### Control of the biaxial strain in the (0001) plane to set the density of C (P6_3/mmc)

Objective: the biaxial strain in the (0001) plane at which C (P6_3/mmc) has a density of 2.35 g/cm³, to within 0.01 g/cm³. Method: rev-vdW-DF2 as implemented in Quantum ESPRESSO 7.5. Calculations are available only at the following settings: -1, -0.5, 0, +0.5 and +1 %.

The first run, at 0 %, gives 2.30 g/cm³.

The current value is too low. Since stretching a crystal usually lowers its density, the next run uses −1 % and gives 2.35 g/cm³.

This agrees with the target within the tolerance. The search ends after two runs.